The question is which of 10 phosphorus-doped crystals has a substitution energy within 0.2 eV of 1.3 eV. Calculations with r2SCAN+rVV10 in the unnamed code are made for one candidate after another.

The candidates are listed below together with their change in volume per atom. Each value is taken from earlier calculations.

```
candidate,crystal structure,defect,change in volume (%)
WMo3Te4S4,P3m1,"P-doped, cell of 48 atoms",-0.4
WMoS4,P-3m1,"P-doped, cell of 48 atoms",-0.5
GeBi2Te4,R-3m,"P-doped, cell of 28 atoms",-3.0
Bi4Te3,R-3m,"P-doped, cell of 28 atoms",-2.0
ZnTe,zinc blende,"P-doped, cell of 32 atoms",1.3
WMo3Te7Se,P3m1,"P-doped, cell of 48 atoms",-0.8
Sr2RuO4,I4/mmm,"P-doped, cell of 35 atoms",3.4
PbO2,Pa-3,"P-doped, cell of 24 atoms",8.0
LiNbO3,R-3,"P-doped, cell of 40 atoms",6.8
Ca2SnO4,Pbam,"P-doped, cell of 28 atoms",5.4
```

The choice of candidates rests on earlier results for phosphorus-doped crystals. In these, the substitution energy is mostly higher where the change in volume per atom is larger.

The search starts with P-doped WMo3Te7Se, which gives 0.3 eV.

A result that is too low calls for a larger change in volume per atom. The candidate P-doped ZnTe has 1.3 %. It yields 3.9 eV.

A straight line through the last two results puts the target at a change in volume per atom of about -0.2 %. Of the crystals left, P-doped WMo3Te4S4 comes nearest (-0.4 %) and gives 1.4 eV.

This crystal is therefore the one that was sought.